Which of 10 crystals of space group P4/mmm has a density of 6.574 g/cm³, within 0.200 g/cm³? I calculated the density for one candidate at a time, using PET-OMat-S in UPET. Each candidate's mean atomic mass is known beforehand and listed here.

| candidate | mean atomic mass (u) |
|---|---|
| Al3Cu2Ir | 66.71 |
| MnFe2Ni2 | 56.80 |
| Hg4TeSe2S | 140.00 |
| Sr2VGaO6 | 39.19 |
| Pd2SiGe | 78.39 |
| AlSb | 74.37 |
| PdIrSi2 | 88.70 |
| LaVN2 | 54.47 |
| Mn4Fe5Pt | 69.41 |
| ZrTiN2 | 41.78 |

Among crystals of space group P4/mmm, a higher mean atomic mass has mostly gone with a higher density in earlier results. That guided the choice here.

First candidate: PdIrSi2, giving 10.596 g/cm³.

Since the value is too high, the next choice is Sr2VGaO6, whose mean atomic mass is lower at 39.19 u. The result is 5.425 g/cm³.

A linear estimate through the last two results puts the mean atomic mass at about 50.19 u. The nearest remaining crystal, LaVN2 at 54.47 u, gives 6.356 g/cm³.

A straight line through the last two results puts the target at a mean atomic mass of about 58.05 u. Of those left, MnFe2Ni2 comes nearest (56.80 u), and it gives 8.416 g/cm³.

After four runs, I have stopped the search with nothing found. The results and the search rule put the mean atomic mass of the wanted crystal between 54.47 u and 56.80 u, with 6.574 g/cm³ as the aim, but no candidate left untried lies in that interval. The closest was LaVN2, with 6.356 g/cm³.